The question here is which biaxial strain in the (001) plane brings the in-plane stress of H2O (I4_1/amd) to -0.6 GPa, within 0.1 GPa. We answer it with PBE+D3(BJ) calculations in VASP 6.6.1. Runs are possible at -1, -0.5, +0.5 and +1 %, and at no other settings.

The first run, at +0.5 %, gives 0.3 GPa. With the current value too high, we can use a simple physical fact. More stretching needs more tensile stress. Following this, the search moves to -0.5 % and obtains -0.3 GPa.

On a straight line through the last two points, the target sits at about -1.00 %. The closest setting available is -1 %, with a result of -0.6 GPa. So -1 % is the answer, giving -0.6 GPa against a target of -0.6 GPa. It took three runs in all.